Among 16 crystals of space group P-3m1, we seek one with an elastic constant C12 of 16 GPa, allowing a deviation of 4 GPa. Each candidate is calculated separately with MACE-MPA-0+D3(BJ), using MACE 0.3.16.

Values of the volume per atom for all candidates, taken from earlier calculations, appear in the following table.

```
candidate     volume per atom (Å³)
Sc2GaInSe6                    25.6
Bi4Sb2Se3                     29.7
Sc2GaInO6                     12.4
SiSn4Se10                     24.8
Zr2SeS3                       22.8
AlGaCu2O4                     10.6
Sc2GaInS6                     22.0
Zr2Hf3Se10                    24.2
LaScIn2O6                     14.4
Sc2CdSnO6                     13.2
Zr2Hf3S10                     21.8
CsNaSeO4                      17.7
Ba2SrZrTi2O9                  13.3
LaSc2N3                       13.2
Sr3ZrTi2O9                    12.8
SrCa2Se3                      27.0
```

Among crystals of space group P-3m1, earlier results indicate that a larger volume per atom mostly goes with a lower elastic constant C12, so the search was steered by the volume per atom of each candidate. The search begins with Zr2Hf3S10, and the calculation gives 33 GPa. Being above the target, this calls for a larger volume per atom. The next candidate is therefore Zr2Hf3Se10, whose volume per atom of 24.2 Å³ leads to 14 GPa. This crystal is the one that was looked for, and the search stopped here.